Sought: the share of Na replaced by Li that brings the lattice parameter a of NaH (rock salt) to 4.87 Å, within 0.04 Å. Each run uses PBE in SIESTA. The choice is limited to 0, 25, 50, 75 and 100 %, since calculations are possible at these settings and at no others.

First, 75 %: the run gives 4.29 Å. Since the result is too low and a single run says nothing about direction, 50 % is tried next. The result is 4.51 Å.

By a straight line through the last two runs, the target lies at about 9 %. Taking the nearest setting, 0 %, the result is 4.84 Å. This is within the tolerance. The search is complete after three runs.